Crystals of the CdI2 type: looking for a suitable maximum zone-centre phonon frequency without LO shift

To find a crystal with a maximum zone-centre phonon frequency without LO shift of 297 cm⁻¹ (within 20 cm⁻¹) among 13 crystals of the CdI2 type, I ran vdW-DF-cx calculations in SIESTA, one candidate after another.

The table below lists each candidate together with its mean atomic mass, known beforehand.

```
candidate,mean atomic mass (u)
SnTe2,124.64
PtSe2,117.67
ZrS2,51.78
CoN2,28.98
Co2Ag,75.25
PtS2,86.40
CoO2,30.31
PtTe2,150.09
VS2,38.35
CoCl2,43.28
NiSe2,72.21
HfTe2,144.56
TiSe2,68.60
```

Earlier results for crystals of the CdI2 type show that those with a higher mean atomic mass mostly have a lower maximum zone-centre phonon frequency without LO shift, and I used that to guide the choice. The first candidate was SnTe2, with a maximum zone-centre phonon frequency without LO shift of 146 cm⁻¹. That is too low, so the next candidate had a lower mean atomic mass: NiSe2, at 72.21 u. It gave 274 cm⁻¹. A linear estimate from the last two points suggests a mean atomic mass of roughly 62.79 u. The closest remaining candidate is TiSe2 at 68.60 u, which gave 295 cm⁻¹. So this is the crystal in question, and the search ended after three runs.